The task is to find the biaxial strain in the (11-20) plane at which the band gap of MgSiO3 (R-3) reaches 6.0 eV, to within 0.1 eV. Calculations with LDA in Quantum ESPRESSO 7.5 are used to answer it. Relaxed structures from HSE06 served as the starting point for these calculations. Only the settings -3, -1.5, 0, +1.5 and +3 % are available for calculation.

We began at -3 %, which gives 6.6 eV.

Because the first setting was at the edge of the range and its value was too high, the remaining settings all lie in one direction. -1.5 % follows and returns 6.4 eV.

A straight line through the last two runs reaches the target at about +1.5 %. The nearest available setting is +1.5 %, which gives 5.9 eV.

The value falls within tolerance, which concludes the search after three runs.